### On the pressure at which Ge6Te3Se2S (C2/m) attains a prescribed minimum direct gap

Calculations with VASP 6.6.1, using r2SCAN, are employed to determine the pressure at which the minimum direct gap of Ge6Te3Se2S (C2/m) equals 0.19 eV to within 0.01 eV. Calculations are, however, available only at 0, 0.5, 1 and 1.5 GPa, so the answer must be drawn from these settings alone.

The first run, at 0 GPa, gives 0.30 eV. At the extreme setting tried first, the value came out too high. This leaves only the settings on one side of it, and of these 0.5 GPa is the next to be tried, yielding 0.27 eV. A straight line through the last two runs reaches the target at about 1.83 GPa. The nearest available setting is 1.5 GPa, which gives 0.19 eV. This falls within the tolerance, and the search concludes after three runs.